For Si3Ge7 (R3m), the question was at which strain along [11-20] under uniaxial stress its mean nearest-neighbour distance would equal 2.410 Å, within 0.001 Å. It was answered with PBEsol calculations run in VASP. Runs were possible only at -3, -2, -1 and 0 %.

The first calculation was done at -3 % and gave 2.393 Å.
The value so far was too low. Since stretching a crystal usually moves its atoms apart, the next run used -2 %, which gave 2.399 Å.
A linear estimate from the last two runs put the target at about -0.2 %, so the next run was at 0 %, the closest setting available. It gave 2.410 Å.
This met the target within the tolerance. In all, three runs were made.